Calculations with MACE-MPA-0 in MACE 0.3.16 determine the shear modulus of 9 crystals that contain carbon, one at a time, until one comes to 84.42 GPa, within 5.00 GPa. Earlier calculations provide the formation energy of all candidates. They are listed here.

| candidate | structure | formation energy (eV/atom) |
|---|---|---|
| NbVSiC | P4/mmm | -0.05 |
| Ga4CO4 | Cmc2_1 | -1.40 |
| GePb2C | Pmn2_1 | 0.89 |
| Ta2Nb2CN3 | C2/m | -0.93 |
| Ta2WMoC4 | Pmm2 | -0.20 |
| SnC | wurtzite | 0.74 |
| Ti2WMoC2 | P3m1 | -0.50 |
| Si4SnC | Cm | 0.34 |
| HfTi2CN2 | Immm | -1.52 |

Earlier results for crystals that contain carbon show that those with a higher formation energy mostly have a lower shear modulus. This trend guided the choice of candidates.

First, Si4SnC is calculated: 25.34 GPa. The result falls short of the target. Ta2WMoC4, whose formation energy is lower at -0.20 eV/atom, follows and gives 147.26 GPa. By a straight line through the two latest results, the target lies near a formation energy of 0.08 eV/atom. The nearest remaining candidate is NbVSiC, with -0.05 eV/atom, which gives 82.96 GPa. The search ends with this crystal, which meets the target of 84.42 GPa after three runs.